Calculations with PBE in CP2K were used to find the share of Hf replaced by Nb giving ZrHfCN (P3m1) a density of 9.13 g/cm³, within 0.10 g/cm³. No runs were possible between or beyond the listed settings, which were 0, 33.3, 66.7 and 100 %.

The search began at 0 %, which gave 9.89 g/cm³. With the first run already at the end of the available settings and its result too high, only one side was left to search. The run at 33.3 % followed and gave 9.07 g/cm³. This met the target of 9.13 g/cm³: at 33.3 %, the value was 9.07 g/cm³, after two runs. By interpolation, 9.13 g/cm³ itself corresponded to about 30.9 %.